At which biaxial strain in the (001) plane does the volume per atom of GaAlSb2 (P-4m2) reach 29.982 Å³, within 0.060 Å³? We answer this with r2SCAN calculations in VASP. Only the settings -1.2, 0, +1.2 and +2.4 % can be computed, and the search is restricted to them.

At 0 %, the first result is 29.217 Å³. Setting +2.4 % is tried next and gives 29.951 Å³. The choice follows from the last result being too low, since stretching a crystal usually gives it more volume. That meets the target of 29.982 Å³ within the tolerance. The search ends after two runs.